The task is to find the share of Ni replaced by Co at which NiPt4 (I4/m) has a density of states near the Fermi level of 1.38 states/eV per atom, within 0.01 states/eV per atom. Calculations with PBEsol in VASP 6.6.1 provide the answer. Only the settings 0, 33.3, 66.7 and 100 % are available for runs.

At 33.3 %, the first calculation yields 1.45 states/eV per atom. The value is above the target. A single run gives no direction, so you try 0 % next and get 1.56 states/eV per atom. From a linear estimate, the target lies at about 54 %. You run the nearest setting, 66.7 %, which gives 1.38 states/eV per atom. The value is within the tolerance, and the search ends after three runs.